At which pressure does the mean nearest-neighbour distance of TiNbW2C4 (Pmm2) come to 2.1866 Å, within 0.0010 Å? Calculations with LAK, carried out in VASP 6.6.1, are used to answer this. Runs are possible at 0, 5, 10 and 15 GPa, and at no intermediate or other setting.

A first run is made at 0 GPa. It gives 2.1962 Å. The result so far is too high, and since pressure usually brings the atoms closer together, the setting 5 GPa is the appropriate next step. It gives 2.1863 Å. This lies within the tolerance of the target value, and no further runs are needed.